## Selection of a crystal from films with (100) faces that contain oxygen by its work function

Among 10 films with (100) faces that contain oxygen, one with a work function of 5.5 eV is sought. The tolerance is 0.1 eV. Calculations use PBE in Quantum ESPRESSO and cover one candidate per run.

Known values of the mean nearest-neighbour distance from earlier calculations are listed for all candidates.

```
candidate       crystal structure                    film  mean nearest-neighbour distance (Å)
La2CuO4(100)               I4/mmm                  10.0 Å                               2.1611
VO2(100)                 P4_2/mnm                   4.6 Å                               1.8001
TiVO4(100)                   Cmmm                   9.8 Å                               1.8676
Ti4O5(100)                   I4/m                  10.0 Å                               2.0002
MnO2(100)                  rutile                   6.7 Å                               1.8558
VMnO4(100)                   Cmmm                   6.4 Å                               1.8222
Sr2RuMoO6(100)               I4/m                   5.6 Å                               1.9735
Ti2O3(100)                   Pnma                  11.8 Å                               2.0008
La2BiO2(100)               I4/mmm                   6.1 Å                               2.4750
Si2SeO3(100)                    –  8 Å, Se at the surface                               1.8804
```

For films with (100) faces that contain oxygen, earlier results link the mean nearest-neighbour distance to the work function. A larger mean nearest-neighbour distance mostly means a smaller work function. Candidates are chosen accordingly. The search starts with La2CuO4(100). The calculated work function is 4.2 eV. The value lies below the target. So the next candidate should have a smaller mean nearest-neighbour distance. Sr2RuMoO6(100) is chosen, at 1.9735 Å. Its result is 4.2 eV. The last result is too low. A crystal with a smaller mean nearest-neighbour distance is next. This is VO2(100), with a mean nearest-neighbour distance of 1.8001 Å. It gives 5.5 eV. The condition is fulfilled by this crystal. No further candidates are examined.